Aim: among 11 copper interstitials in crystals that contain nitrogen, find one with a defect formation energy of 3.055 eV, within 0.100 eV. Candidates are calculated one by one with PBE in VASP 6.6.1.

The table lists the maximum shift of a host atom for each candidate, taken from earlier calculations.

| candidate | crystal structure | defect | max. shift of a host atom (Å) |
|---|---|---|---|
| GaN | wurtzite | Cu interstitial, cell of 37 atoms | 0.140 |
| ScAlN2 | P3m1 | Cu interstitial, cell of 37 atoms | 0.202 |
| Zr3Ge3N8 | C2 | Cu interstitial, cell of 29 atoms | 0.256 |
| ScAlIn4N6 | Cm | Cu interstitial, cell of 37 atoms | 0.683 |
| ZnSiN2 | R3m | Cu interstitial, cell of 29 atoms | 0.225 |
| Si2GeN4 | P2_1/m | Cu interstitial, cell of 29 atoms | 0.090 |
| Si3Ge3N8 | P-6 | Cu interstitial, cell of 29 atoms | 0.278 |
| AlGaPN | P3m1 | Cu interstitial, cell of 37 atoms | 1.333 |
| AlGa5N6 | Cm | Cu interstitial, cell of 37 atoms | 0.146 |
| Al5InN6 | Cm | Cu interstitial, cell of 37 atoms | 0.184 |
| GaAlN2 | Cm | Cu interstitial, cell of 37 atoms | 0.170 |

In earlier results for copper interstitials in crystals that contain nitrogen, the defect formation energy was mostly lower where the maximum shift of a host atom was larger. This rule, limited to copper interstitials in crystals that contain nitrogen, informs the selection.

The Cu interstitial in AlGa5N6 is calculated first and gives 5.686 eV. Since the value is too high, the Cu interstitial in ScAlIn4N6 is chosen for its larger maximum shift of a host atom of 0.683 Å. Its result is 2.924 eV. The result falls short. Choosing a smaller maximum shift of a host atom leads to the Cu interstitial in Si3Ge3N8 (0.278 Å), which gives 3.770 eV. The search has come to an end with no match for 3.055 eV. Judging by the results and the rule behind the search, the maximum shift of a host atom ought to be between 0.278 Å and 0.683 Å. None of the untried candidates sits in that band. Of those tried, the Cu interstitial in ScAlIn4N6 was nearest, with 2.924 eV.